In this exercise, the formation energy of 11 crystals that contain indium is calculated candidate by candidate with LDA in VASP 6.6.1, until one is found at -1.79 eV/atom within 0.10 eV/atom.

Earlier calculations provide the mean nearest-neighbour distance for every candidate. These values are collected below.

```
candidate	structure	mean nearest-neighbour distance (Å)
YInAgAu3	R3m	2.8591
AlGa2InS6	R3	2.3822
Y2Sc2InN5	C2/m	2.2674
TiInO3	R3c	1.9962
AlIn2AsP2	P-3m1	2.6410
In3Ni2Au	Cmmm	2.6208
ZrHfIn4Si2O14	Cm	1.8246
Al3In2As5	R3m	2.4830
In2TeS	P2_1/m	2.7252
AlIn3Sb3N	R3m	2.3112
AlInCu2O4	P2/m	1.8637
```

The choice is guided by a tendency seen in earlier results for crystals that contain indium: a larger mean nearest-neighbour distance mostly goes with a higher formation energy.

The search starts at TiInO3, whose calculated formation energy is -2.54 eV/atom. The result falls short of the target. We therefore turn to Y2Sc2InN5, whose mean nearest-neighbour distance is larger at 2.2674 Å, and obtain -1.73 eV/atom. The value is within the tolerance of the target, and this crystal is the one sought.